Goal: a mean nearest-neighbour distance of 2.530 Å ± 0.020 Å among 10 crystals of space group P6_3/mmc that contain silicon. Candidates are calculated one by one (AM05, VASP 6.6.1). Candidates with their known mean atomic mass:

| candidate | mean atomic mass (u) |
|---|---|
| Co2Si | 48.7 |
| LiSiPb | 80.7 |
| CrSi | 40.0 |
| SiO2 | 20.0 |
| Pd2Si | 80.3 |
| SiGe2 | 57.8 |
| Ni2Si | 48.5 |
| Pt2Si | 139.4 |
| Si | 28.1 |
| Ru2Si | 76.7 |

In earlier results for crystals of space group P6_3/mmc that contain silicon, mean atomic masses and mean nearest-neighbour distances mostly rise together, a higher mean atomic mass going with a larger mean nearest-neighbour distance. This guides the choice.

1. For Ru2Si, tried first, the mean nearest-neighbour distance comes out at 2.464 Å.
2. The result is too low. LiSiPb, with the higher mean atomic mass of 80.7 u, follows and gives 2.877 Å.
3. The result is too high. Pd2Si, with the lower mean atomic mass of 80.3 u, follows and gives 2.519 Å.

So this crystal is the one sought.